MnGa2Hg2 (Fmmm): adjusting the biaxial strain in the (001) plane to obtain a set volume per atom

I wanted to know at which biaxial strain in the (001) plane the volume per atom of MnGa2Hg2 (Fmmm) would come to 19.1 Å³, within 0.1 Å³. This was worked out with PBEsol calculations in GPAW. We were able to run the calculations at -3.6, -2.4, -1.2 and 0 % and at no other settings.

A first run was made at 0 %. It gave 19.8 Å³.

At this point the value was too high. From physics, stretching a crystal usually gives it more volume. Following this, −2.4 % was run next and gave 19.1 Å³.

This met the target of 19.1 Å³ within the tolerance, so the search was complete.